The aim is to identify, among 11 crystals of four elements, a crystal whose effective hole mass is 1.59 mₑ within 0.05 mₑ. Calculations with AK13 in VASP are performed on one candidate at a time. The calculations rest on crystal structures obtained beforehand by relaxation with r2SCAN. Previous calculations have established the band gap of each candidate, and these values are summarized in the table.

\begin{tabular}{lrr}
\hline
candidate & structure & band gap (eV) \\
\hline
ScAg2SbS4 & P2/m & 0.89 \\
ScAg2BiS4 & P2/m & 1.45 \\
AlIn2Sb2P & P3m1 & 0.30 \\
AlGa2As2P & Imm2 & 2.25 \\
In4Cu4Se7S & Imm2 & 0.52 \\
Lu4Cu4Se7S & Imm2 & 2.00 \\
Ca3HfSnO7 & I4mm & 4.24 \\
BeAu2SnS4 & I-4 & 0.78 \\
Zn2SiGeP4 & I-4 & 1.91 \\
AlGa3InP5 & R3m & 2.04 \\
AlGa3InN5 & R3m & 1.47 \\
\hline
\end{tabular}

Prior results for crystals of four elements suggest that the effective hole mass is mostly larger where the band gap is larger, and the search makes use of this relation. Starting with BeAu2SnS4, the calculated effective hole mass amounts to 0.69 mₑ. Since the value falls short of the target, the search turns to a crystal with a larger band gap, namely AlGa2As2P (2.25 eV). The result is 0.28 mₑ. For AlGa2As2P, the result moved away from the target in spite of the rule of thumb. Evidently the band gap is not all that matters, and further candidates are considered. Since the value falls short of the target, the search turns to a crystal with a larger band gap, namely Ca3HfSnO7 (4.24 eV). The result is 1.57 mₑ. With this value the search is complete, as this crystal meets the requirement.